# Finding the pressure that gives AgInTe2 (I-42d) a target minimum direct gap

The task is to find the pressure at which AgInTe2 (I-42d) has a minimum direct gap of 0.63 eV, to within 0.01 eV. The minimum direct gap is calculated with r2SCAN in VASP. Only the settings 0, 1, 2, 3 and 4 GPa are available for the runs, so the answer has to be one of these.

We start at 0 GPa. The result is 0.53 eV.

Next comes 2 GPa, which gives 0.63 eV. It is chosen because the first run, made at the extreme setting, gave a value that was too low, so only settings on the opposite side are left to try. This is within the tolerance of the target, so the search ends here.